# Screening crystals with the wurtzite structure by band gap

Among 11 crystals with the wurtzite structure, we look for one with a band gap of 3.27 eV, to within 0.20 eV. Each candidate is calculated in turn with B3PW91, using PySCF. The crystal structures were relaxed beforehand with PBEsol.

For every candidate we already have the mean atomic mass, and the table gives it.

| candidate | mean atomic mass (u) |
|---|---|
| ZnTe | 96.5 |
| CdTe | 120.0 |
| SiSn | 73.4 |
| InN | 64.4 |
| AlN | 20.5 |
| AgCl | 71.7 |
| LiBr | 43.4 |
| CuCl | 49.5 |
| CdSe | 95.7 |
| AlP | 29.0 |
| InP | 72.9 |

We are guided by earlier results for crystals with the wurtzite structure, in which those with a higher mean atomic mass mostly show a smaller band gap. We start with AgCl, which gives 2.59 eV. The result falls short of the target. Next comes InN, with a lower mean atomic mass of 64.4 u, and it gives 0.96 eV. The result for InN moved away from the target, against the rule of thumb, so the mean atomic mass is not all that counts. We continue with the search. Since the value is too low, we pick a candidate with a lower mean atomic mass. That is AlP, at 29.0 u, which yields 3.30 eV. With this crystal the target of 3.27 eV is met, and the search ends after three runs.